This record asks which of 8 lead-doped crystals has a change in volume per atom of -0.87 %, to within 0.10 %. The change in volume per atom is calculated for one candidate at a time with MACE-MPA-0 in MACE 0.3.16. The table below lists the distance to the site's neighbours of each candidate, taken from earlier calculations.

```
candidate  crystal structure                      defect  mean distance to neighbours (Å)
Mg2AgPd               P4/mmm  Pb-doped, cell of 32 atoms                           3.1383
AlIn2Sb3               I-4m2  Pb-doped, cell of 30 atoms                           2.9986
KI                 rock salt  Pb-doped, cell of 32 atoms                           3.4480
Zn5Hg3S8                P3m1  Pb-doped, cell of 48 atoms                           2.7666
GaAlN2                   R3m  Pb-doped, cell of 28 atoms                           2.1914
Al4C3                   R-3m  Pb-doped, cell of 28 atoms                           2.1433
LaAlSi                I4_1md  Pb-doped, cell of 30 atoms                           2.6617
Ti2SnC              P6_3/mmc  Pb-doped, cell of 32 atoms                           3.0872
```

Earlier work on lead-doped crystals suggests that their distances to the site's neighbours and changes in volume per atom mostly move in opposite directions, a larger distance to the site's neighbours going with a smaller change in volume per atom. That guided the selection here.

Pb-doped AlIn2Sb3 is calculated first and gives 2.19 %.

Too high. Moving to a larger distance to the site's neighbours, the search takes Pb-doped KI, at 3.4480 Å, which returns -0.91 %.

The result lies within the tolerance, which makes this the crystal being looked for.